We search 12 crystals that contain aluminium for an elastic constant C11 of 122 GPa, within 10 GPa. Each candidate is calculated in turn with PET-OMat-S in UPET.

For each candidate, the mean nearest-neighbour distance is known from earlier work. The table collects these results.

```
candidate            mean nearest-neighbour distance (Å)
Ti4AlCuSe8 (F-43m)                                  2.43
AlCoNiRu (F-43m)                                    2.52
YAl7N8 (P4/mmm)                                     1.98
Al4In2BiAs4P (P3m1)                                 2.52
Al2GaIn2N5 (R3m)                                    1.97
Al2In4Sb3P3 (P3m1)                                  2.60
Al4CoAs4Se (R3m)                                    2.45
AlCu7Ag8 (P3m1)                                     2.67
ScAl4Ga3N8 (R-3m)                                   2.07
ScAlIn2As4 (P3m1)                                   2.60
Al5RhW2 (P4/mmm)                                    2.70
Sc5AlN6 (P31m)                                      2.06
```

The choice follows a trend seen in earlier results for crystals that contain aluminium. Those with a larger mean nearest-neighbour distance mostly have a lower elastic constant C11. The first candidate is Al4In2BiAs4P. Its elastic constant C11 comes out at 94 GPa. The result is too low. We turn to a smaller mean nearest-neighbour distance and choose Al4CoAs4Se (2.45 Å). It yields 118 GPa. This crystal meets the target of 122 GPa. No more candidates need testing.